To find a crystal among 10 crystals that contain yttrium with a longitudinal speed of sound of 6.46 km/s (within 0.20 km/s), candidates were calculated one after another at the PET-OMat-S level using UPET.

Each candidate's mean atomic mass, known in advance, is listed below.

| candidate | structure | mean atomic mass (u) |
|---|---|---|
| Y3Au3Se5S | R3 | 107.0 |
| YNbO4 | Cmmm | 41.0 |
| YPt3B | R-3m | 137.0 |
| Y3Sc4N7 | C2/m | 38.9 |
| Y3Sc3FeSbP | Pm | 67.8 |
| YAlGaN3 | Cc | 37.9 |
| Y2NiSi3 | P-6m2 | 53.5 |
| YAlIn2N4 | Cm | 50.2 |
| YAu | CsCl type | 142.9 |
| CaY2TeSe3 | Pm | 83.2 |

Earlier results for crystals that contain yttrium show that those with a higher mean atomic mass mostly have a lower longitudinal speed of sound. This guides the choice among the candidates.

We began with YNbO4, whose longitudinal speed of sound comes out as 7.21 km/s.

With the result above the target, we turned to Y2NiSi3, whose mean atomic mass of 53.5 u is higher, and found 5.65 km/s.

A linear estimate from the last two results places the target near a mean atomic mass of 47.0 u. The closest remaining candidate is YAlIn2N4, with 50.2 u. It gives 5.95 km/s.

The search therefore concludes without finding a suitable crystal. According to the guiding rule and the values obtained so far, the mean atomic mass of the wanted crystal should lie between 41.0 u and 50.2 u, but every untried candidate lies outside this window. The nearest value, 5.95 km/s, was found for YAlIn2N4.